Searching crystals that contain tin for a chosen Young's modulus

The task: find, among 16 crystals that contain tin, a crystal whose Young's modulus is 122 GPa, within 4 GPa. Each candidate gets its own MACE-MPA-0 calculation in MACE. The table lists the mean nearest-neighbour distance of every candidate, taken from earlier calculations.

```
candidate          mean nearest-neighbour distance (Å)
CdCu2SnO4 (P-31m)                                1.939
Ni2Pd4Ge2Sn (Pm)                                 2.493
Si5Sn (P3m1)                                     2.407
CuAuSn2 (Pnnm)                                   2.716
Sn3Pb4Te7 (C2/m)                                 3.226
Ni3SnBi (P-6m2)                                  2.524
GeSn3C2 (Cm)                                     2.283
Ge9Sn (Imm2)                                     2.495
Sn3PbS4 (R-3m)                                   2.936
Mn3Ni3Sn2 (Pm)                                   2.567
Ge3Sn (P-4m2)                                    2.537
TlSn2SbO6 (Amm2)                                 2.131
MgTiGeSnO6 (R3)                                  2.014
Cu3Au3Sn2 (P-6m2)                                2.778
SnPTe3 (P2_1/c)                                  2.576
MgZnSn2Sb4 (I-4)                                 2.737
```

The choice follows a trend seen in earlier results for crystals that contain tin. Those with a larger mean nearest-neighbour distance mostly have a lower Young's modulus.

The first candidate is Sn3Pb4Te7. It gives 52 GPa. The value is too low. Next comes Mn3Ni3Sn2, whose mean nearest-neighbour distance of 2.567 Å is smaller, and it gives 121 GPa. This crystal meets the requirement, and we end the search.